## Searching crystals of space group Cm for a target bulk modulus

Which of the 8 crystals of space group Cm has a bulk modulus of 49.44 GPa, within 3.00 GPa? To answer this, candidates were calculated one after another with MACE-MPA-0 in MACE. Earlier calculations provide the mean nearest-neighbour distance of each candidate. These are collected in the following table.

```
candidate,mean nearest-neighbour distance (Å)
Y2GeSnO7,1.921
MnHg5Te4Se2,2.726
AlGa4In3Sb8,2.715
Y2ZrSiO7,1.875
Si5GePb2,2.480
Tl3AsSeS2,2.642
Cd2MoSiO7,1.819
FeCo3Ni6Ru2,2.504
```

Earlier data for crystals of space group Cm suggest that the mean nearest-neighbour distance and the bulk modulus vary in opposite directions: where the mean nearest-neighbour distance is larger, the bulk modulus is mostly lower. The choice of candidates followed this pattern.

The first candidate, Y2ZrSiO7, gave a bulk modulus of 101.32 GPa.

The result lies above the target. The next candidate, Si5GePb2, has a larger mean nearest-neighbour distance (2.480 Å) and gave 49.91 GPa.

This crystal thus satisfies the target of 49.44 GPa and concludes the search.